Among 10 crystals that contain phosphorus, a crystal with a bulk modulus of 52.6 GPa is sought, within a tolerance of 2.0 GPa. Each candidate is calculated in turn, with PBEsol in the unnamed code. The formation energy of each candidate is known from earlier calculations and is listed below.

| candidate | structure | formation energy (eV/atom) |
|---|---|---|
| Al6As5P | Cm | −0.457 |
| Ga3SbAsP | P3m1 | −0.227 |
| Al5InP6 | P31m | −0.513 |
| Cu2AgPSe4 | I-42m | −0.119 |
| W2P3 | P-6m2 | −0.451 |
| In4SbAsP2 | Cm | −0.146 |
| Al5InSbAs4P | Cm | −0.340 |
| Th4AsP3 | Im-3m | −1.224 |
| Al3GaSb3P | R3m | −0.177 |
| CdPbAsP | Cc | 0.094 |

In earlier work on crystals that contain phosphorus, crystals with a higher formation energy have mostly shown a lower bulk modulus. The next candidate is chosen with this in mind. The search began with In4SbAsP2. Its bulk modulus came out as 56.4 GPa. The result exceeds the target. The next candidate is therefore Cu2AgPSe4, whose formation energy is higher at −0.119 eV/atom. Its result was 70.4 GPa. The result for Cu2AgPSe4 moved away from the target, contrary to the rule of thumb. The formation energy is evidently not the sole factor. The search continues. As the value is too high, the search moved to a higher formation energy, choosing CdPbAsP (0.094 eV/atom). The calculation gave 52.5 GPa. The result matches the target of 52.6 GPa, so this is the crystal that was looked for. The search took three runs.